This memo covers a search through 11 crystals of the CsCl type for a shear modulus of 131.2 GPa, with a tolerance of 5.0 GPa. I run PBEsol calculations in Quantum ESPRESSO 7.5 on one candidate at a time.

From earlier calculations I already have the volume per atom of every candidate. They are listed here.

```json
[
  {"candidate": "CsBr", "volume per atom (Å³)": 37.964},
  {"candidate": "KBr", "volume per atom (Å³)": 30.131},
  {"candidate": "ScRu", "volume per atom (Å³)": 15.877},
  {"candidate": "ZrOs", "volume per atom (Å³)": 17.123},
  {"candidate": "MgHg", "volume per atom (Å³)": 20.293},
  {"candidate": "AlOs", "volume per atom (Å³)": 13.400},
  {"candidate": "TlBr", "volume per atom (Å³)": 29.844},
  {"candidate": "LaCd", "volume per atom (Å³)": 28.850},
  {"candidate": "HfOs", "volume per atom (Å³)": 16.756},
  {"candidate": "GaPd", "volume per atom (Å³)": 14.372},
  {"candidate": "TaV", "volume per atom (Å³)": 15.320}
]
```

Earlier results for crystals of the CsCl type show that those with a larger volume per atom mostly have a lower shear modulus. This relation guides the choice among the candidates.

For KBr, the first candidate, I get 10.1 GPa. The value lies below the target, which points to a smaller volume per atom. The next candidate is AlOs, with 13.400 Å³, and it yields 128.6 GPa. This is the crystal I was looking for, so the search ends here.